The question here is which biaxial strain in the (001) plane gives Ga3Sb2As (Imm2) a volume per atom of 26.85 Å³, within 0.03 Å³, and we settled it with PBEsol calculations in GPAW 26.7.0. The available runs are restricted to 0, +0.8, +1.6 and +2.4 %, and intermediate settings were not computed.

We started at 0 %, which gives 26.63 Å³. It is known that stretching a crystal usually gives it more volume. As the value so far is too low, the search turned to +0.8 %, where the result was 26.85 Å³. This lies within the tolerance around the target of 26.85 Å³, so the search ends after two runs.